## Searching among crystals of space group P4mm that contain copper for a set value of maximum zone-centre phonon frequency without LO shift

The goal is to find, among 10 crystals of space group P4mm that contain copper, a crystal with a maximum zone-centre phonon frequency without LO shift of 277 cm⁻¹. A deviation of 2 cm⁻¹ is accepted. The maximum zone-centre phonon frequency without LO shift of each candidate is computed separately with EAM in LAMMPS.

Earlier calculations provide one volume per atom per candidate. The table lists these values.

| candidate | volume per atom (Å³) |
|---|---|
| Co2CuAg | 13.095 |
| Co2Ni3Cu3 | 11.320 |
| Co2Cu4PdPt | 12.371 |
| CoNiCu2 | 11.439 |
| Fe2Co3Cu2Pt7 | 12.851 |
| Fe3Cu5 | 11.897 |
| Fe5Co6CuPt2 | 11.536 |
| NiCu2Ag | 13.340 |
| Ti7Al4Cu3 | 16.216 |
| CoCu2Ag3 | 14.604 |

For crystals of space group P4mm that contain copper, earlier results link the volume per atom and the maximum zone-centre phonon frequency without LO shift. Where the volume per atom is larger, the maximum zone-centre phonon frequency without LO shift is mostly lower. This guides the selection.

The first candidate is Co2Cu4PdPt. Its maximum zone-centre phonon frequency without LO shift comes out as 271 cm⁻¹. This is too low. A crystal with a smaller volume per atom is next: Fe3Cu5, with 11.897 Å³. It gives 277 cm⁻¹. This is the crystal that was looked for. No further candidates need to be checked.